### Searching films that contain selenium for a given surface energy

Among 10 films that contain selenium, we look for one with a surface energy of 0.389 J/m², to within 0.009 J/m². Each candidate is calculated in turn, with PET-MAD-S 1.6 in UPET 0.3.1. We start from known values. Earlier calculations give the following mean nearest-neighbour distances:

| candidate | crystal structure | film | mean nearest-neighbour distance (Å) |
|---|---|---|---|
| Ag2Se(001) | P2_12_12_1 | 11.5 Å | 2.61 |
| Cd2Pb3Se5(010) | C2/m | 12.0 Å | 2.80 |
| Zn2TeSe(11-20) | R3m | 6.3 Å | 2.46 |
| Mg2Cd3Te3Se2(010) | Cm | 4.5 Å | 2.61 |
| Li2Se(111) | antifluorite | 6.9 Å | 2.55 |
| PdSe2(001) | Pa-3 | 9.4 Å | 2.46 |
| Sn2PbSe3(11-20) | P-3m1 | 8.5 Å | 2.78 |
| Hg2TeSe(11-20) | R3m | 11.2 Å | 2.69 |
| BaAgSeF(100) | P4/nmm | 6.5 Å | 2.59 |
| Cd2HgTe2Se(11-20) | P3m1 | 6.7 Å | 2.70 |

Earlier results give a guide for films that contain selenium: when the mean nearest-neighbour distance is larger, the surface energy is mostly lower. First up is Cd2HgTe2Se(11-20), with a surface energy of 0.278 J/m². Below the target, so we choose Ag2Se(001), whose mean nearest-neighbour distance of 2.61 Å is smaller, and obtain 0.390 J/m². Close enough to 0.389 J/m². This crystal is the one we were after.